To find out which biaxial strain in the (010) plane brought the band gap of Sr2ScNbO6 (Amm2) to 1.46 eV (within 0.04 eV), I did a series of calculations in GPAW with revPBE. All structures had been relaxed with PBEsol first, and the calculations here were done on those. The calculations could only be run at -3, -1.5, 0, +1.5 and +3 %.

Starting at 0 %, I got 1.63 eV. Too high, and one point was not enough to know the direction. A second run at −3 % gave 1.24 eV. From a linear estimate based on the last two runs, the target lay at about −1.3 %. I used −1.5 %, the nearest setting available, and got 1.47 eV. That was within the tolerance of the target, so the search stopped there.